Among 10 crystals that contain aluminium, the task is to identify a crystal whose effective hole mass equals 0.28 mₑ within 0.05 mₑ. Each candidate in turn is calculated with PBEsol in FLEUR MaX-R8.1. Before these calculations, the structures were relaxed with a different method, PBE. Earlier calculations provide the minimum direct gap of each candidate, and the table below summarises them.

```
candidate          minimum direct gap (eV)
AlB3N4 (P3m1)                         4.81
AlInCdO4 (R3m)                        1.00
AlInO3 (P6_3/mmc)                     2.37
LuScAl2O6 (P-3m1)                     3.99
Al4C3 (R-3m)                          1.95
LaScAl2O6 (R32)                       3.80
Al2SbAs (P-4m2)                       0.60
Al2SbAs (R3m)                         0.31
Al3AsP2 (Imm2)                        1.48
Al4SbP3 (Amm2)                        0.45
```

The choice was guided by a trend seen in earlier results for crystals that contain aluminium, namely that a larger minimum direct gap mostly comes with a larger effective hole mass.

1. The first calculation is made for AlInO3 and gives 1.45 mₑ.
2. With the result too high, Al2SbAs (R3m) is chosen next for its smaller minimum direct gap of 0.31 eV. It gives 0.17 mₑ.
3. A straight line through the last two results puts the target at a minimum direct gap of about 0.49 eV. Of the remaining candidates, Al4SbP3 comes nearest, with 0.45 eV, and it gives 0.26 mₑ.

Since this lies within the tolerance, the crystal in question is the one sought, and the search stops after three runs.